### Search for a target Drude plasma energy among crystals with the rock-salt structure

We sought the crystal among 9 crystals with the rock-salt structure whose Drude plasma energy is 8.526 eV, within 0.300 eV. The Drude plasma energy was calculated for one candidate at a time with PBE in Quantum ESPRESSO. For each candidate, the Fermi velocity has been calculated previously. The values are collected below.

```
candidate  mean Fermi velocity (×10⁵ m/s)
TiC                                 5.697
TaC                                 9.500
TiGe                                3.498
ZrB                                 6.378
ScBi                                6.088
TiN                                 7.040
ScSe                                6.298
YBi                                 6.984
HfN                                10.559
```

Among crystals with the rock-salt structure, a higher Fermi velocity mostly goes with a higher Drude plasma energy, according to earlier results. We use this to guide the search.

We started with TiC, which gave 3.622 eV. To raise the result, the next candidate needed a higher Fermi velocity. HfN, with 10.559 ×10⁵ m/s, gave 9.113 eV. Drawing a straight line through the last two results gives a Fermi velocity of about 10.039 ×10⁵ m/s for the target. We chose TaC, at 9.500 ×10⁵ m/s, and obtained 8.186 eV. The search ended without a match. Given the results so far and the rule that guided the search, the wanted crystal should have a Fermi velocity between 9.500 ×10⁵ m/s and 10.559 ×10⁵ m/s. None of the untried candidates falls within this interval. The closest result was that of TaC, at 8.186 eV.